We want the estimated Vickers hardness of Ga3AsP2 (Cmc2_1) to be 5.4 GPa, within 0.2 GPa, and vary the share of Ga replaced by In to get there. The calculations use PET-OMAD-S in UPET. Only the following settings can be run: 16.7, 66.7, 83.3 and 100 %.

Starting at 100 %, the value comes out as 4.2 GPa. First run: extreme setting, value too low. Only the settings on one side remain, so 66.7 % comes next. Result: 4.8 GPa. Drawing a straight line through the last two points puts the target near 33 %. We run at 16.7 %, the closest setting, and get 5.8 GPa. Result: no setting found. Between 16.7 % and 66.7 % there is no further setting to try, and the target 5.4 GPa lies between their results without either being within the tolerance. Closest: 16.7 %, 5.8 GPa. Estimated crossing by a straight line: about 37 %.